A target formation energy among crystals that contain carbon

The search covers 9 crystals that contain carbon for a formation energy of -1.034 eV/atom, within 0.020 eV/atom. Each candidate is run separately with LDA in Quantum ESPRESSO 7.5. From earlier calculations, the candidates have the following volumes per atom:

```json
[
  {"candidate": "Y6AlPbC2", "structure": "P4/mmm", "volume per atom (Å³)": 22.147},
  {"candidate": "ZrHf2C3", "structure": "Immm", "volume per atom (Å³)": 12.154},
  {"candidate": "HfTiCN", "structure": "P4/mmm", "volume per atom (Å³)": 10.537},
  {"candidate": "Nb4As3C", "structure": "P3m1", "volume per atom (Å³)": 15.383},
  {"candidate": "Nb2CN", "structure": "P4/mmm", "volume per atom (Å³)": 10.581},
  {"candidate": "GePbC2", "structure": "P3m1", "volume per atom (Å³)": 14.256},
  {"candidate": "ZrHf2C3", "structure": "I4/mmm", "volume per atom (Å³)": 12.167},
  {"candidate": "Ta2MoCN2", "structure": "Amm2", "volume per atom (Å³)": 10.978},
  {"candidate": "TiCrCN", "structure": "P4/mmm", "volume per atom (Å³)": 8.789}
]
```

For crystals that contain carbon, earlier results suggest that the formation energy is mostly higher where the volume per atom is larger, so the choice follows the volume per atom.

First candidate: ZrHf2C3 (I4/mmm), with a formation energy of -0.994 eV/atom.

The result is too high. Next comes ZrHf2C3 (Immm), whose volume per atom is smaller (12.154 Å³). It gives -0.995 eV/atom.

To come down, the next choice is Ta2MoCN2, whose volume per atom of 10.978 Å³ is smaller. It gives -1.019 eV/atom.

This is the crystal that was wanted, and the search ends.